At which biaxial strain in the (001) plane does the volume per atom of Al2GaN3 (Cm) come to 11.52 Å³, within 0.03 Å³? This was determined from PBE calculations in the unnamed code. Only a fixed set of settings can be used for the runs, namely 0, +1.2, +2.4 and +3.6 %.

A first calculation was made at 0 %, giving 11.01 Å³. The value so far is too low. Since stretching a crystal usually gives it more volume, the next run uses +2.4 %, which gives 11.35 Å³. A straight line through the last two runs reaches the target at about +3.6 %. The nearest available setting is +3.6 %, which gives 11.52 Å³. This falls within the tolerance, so the search is complete after three runs.